We sought the share of Se replaced by S at which In2TeSe (single layer) had a lattice parameter a of 4.1797 Å, within 0.0050 Å, and answered the question with r2SCAN in VASP 6.6.1. Calculations could be performed at 0, 33.3, 66.7 and 100 %, and at these settings alone.

The search began at 33.3 %, where the value came out at 4.1681 Å. As the result lay below the target and the direction was not yet known, a second run was made at 66.7 %. This gave 4.1433 Å.

The last step had gone the wrong way, so the next run was made on the other side, at 0 %. It gave 4.1930 Å. Neither of the neighbouring settings 0 % and 33.3 % gave a result within the tolerance, although the target of 4.1797 Å lay between them. Of the two, 33.3 % was closer, with 4.1681 Å. By a straight line between the results, the target corresponded to about 18 %.

All calculations mentioned in this section appear below, listed in the sequence in which they were run.

```
share replaced (%)   a (Å)
33.3                4.1681
66.7                4.1433
0                   4.1930
```